This section determines the pressure at which Rb2SnCl6 (Fm-3m) has a change in volume per atom of −7.448 %, within 0.300 %, using r2SCAN in VASP 6.6.1. For this search, the permitted settings are 0.5, 1, 1.5 and 2 GPa and no others.

At 0.5 GPa, the first run gives −2.992 %. A value that is too high, from a first run at an extreme setting, leaves settings on one side only. Next in line was 1 GPa, which gave −5.408 %. A straight line through the last two runs reaches the target at about 1.42 GPa. The nearest available setting is 1.5 GPa, which gives −7.444 %. That is close enough to −7.448 %, so the search stops after three runs.